Matching a wanted band gap within crystals that contain indium

Which of 8 crystals that contain indium has a band gap of 0.98 eV, within 0.04 eV? Candidates are calculated one at a time, using MS2 in GPAW. The geometries are PBEsol-relaxed. For every candidate, the mean atomic mass is already known:

```
candidate	mean atomic mass (u)
InCuO2 (R-3m)	52.59
In3IBr2 (P-6m2)	105.19
Ga3InSb4 (P-4m2)	101.38
YInCu2O4 (C2/m)	49.35
In2AsP (Pm)	83.88
GaInP2 (Pmn2_1)	61.62
AlInAs2 (R3m)	72.91
InSb (zinc blende)	118.29
```

Earlier results for crystals that contain indium show a trend. Those with a higher mean atomic mass mostly have a smaller band gap. This guides the choice. The opening candidate, Ga3InSb4, yields 0.17 eV. The result is too low. Next is GaInP2, with a lower mean atomic mass (61.62 u). It gives 1.56 eV. By a linear estimate, the target lies near a mean atomic mass of 78.21 u. The next candidate is AlInAs2 (72.91 u), the closest left. It gives 1.01 eV. This is the crystal sought. The search ends after three runs.